We seek, among 15 crystals of two elements, a crystal whose density equals 7.3 g/cm³ to within 0.3 g/cm³, calculating the density of each candidate in turn with the unnamed plane-wave code using r2SCAN.

The mean atomic mass of every candidate is already known and is listed in the following table.

```
candidate    structure  mean atomic mass (u)
NbN          rock salt                    53
Rb3H             P-3m1                    64
WB3              Fm-3m                    54
YN           rock salt                    51
V2O3          corundum                    30
In3Se       Cu3Au type                   106
PbSe         rock salt                   143
ZrSb2         fluorite                   112
SiS2             I-42d                    31
MgSe       zinc blende                    52
TiCo2      cubic Laves                    55
Si3B        Cu3Au type                    24
ReP          rock salt                   109
Li2S             Pn-3m                    15
Sn3O        Cu3Au type                    93
```

The choice of candidates was guided by earlier results for crystals of two elements, in which a higher mean atomic mass is mostly accompanied by a higher density.

Beginning with Li2S, one obtains a density of 1.1 g/cm³.

Since the target is undershot, the next candidate is Sn3O, whose mean atomic mass is higher at 93 u, and it returns 7.2 g/cm³.

This crystal is therefore the one that was sought, and the search ended there.